Target: a volume per atom of 10.5 Å³ (within 0.8 Å³) among 17 crystals of three elements. Candidates are calculated one at a time with rev-vdW-DF2 using CP2K. Each candidate with its known mean atomic mass:

| candidate | structure | mean atomic mass (u) |
|---|---|---|
| B3Sb2As | Imm2 | 58.48 |
| Sc2AlAg | F-43m | 56.19 |
| Li2InIr | F-43m | 80.23 |
| Si6GeSn | P-42m | 44.98 |
| ZrSnTe4 | P3m1 | 120.06 |
| Hf3SnS8 | P-4m2 | 75.89 |
| NbSiC2 | R3m | 36.25 |
| Ag6SnSb | Pmm2 | 110.96 |
| LiNbO3 | R-3c | 29.57 |
| ZrSiC2 | P3m1 | 35.83 |
| CaCuP | P6_3/mmc | 44.87 |
| LiNbS2 | P6_3/mmc | 40.99 |
| Mg2SbN3 | Cmc2_1 | 35.40 |
| Ti4Te5Se3 | Pm | 88.87 |
| AlIn2Sb3 | Cm | 103.65 |
| Ti2PtMo | Heusler | 96.69 |
| ReMoSe4 | P2_1/m | 99.67 |

Earlier results for crystals of three elements show that those with a higher mean atomic mass mostly have a larger volume per atom. This trend guides the choice of candidates, and it applies only to crystals of three elements.

ZrSiC2 comes first and gives 13.4 Å³. Too high: the search moves to a lower mean atomic mass, choosing LiNbO3 (29.57 u). The result is 10.9 Å³. This crystal is the one sought, and the search ends after two runs.